At what biaxial strain in the (0001) plane does Cu2AgSn (P-6m2) attain a density of 8.32 g/cm³, to within 0.02 g/cm³? Calculations with r2SCAN in GPAW are used to answer this. Within this study, a crystal can be evaluated at -1.6, -0.8, 0, +0.8 and +1.6 % only.

The initial setting is -1.6 %. This gives 8.39 g/cm³.

The result up to this point is too high. Given that stretching a crystal usually lowers its density, the setting -0.8 % is examined next. It gives 8.31 g/cm³.

The result lies within the tolerance, so the search is concluded.

Exactly 8.32 g/cm³ would, by interpolation between the runs, correspond to a setting of about -0.900 %.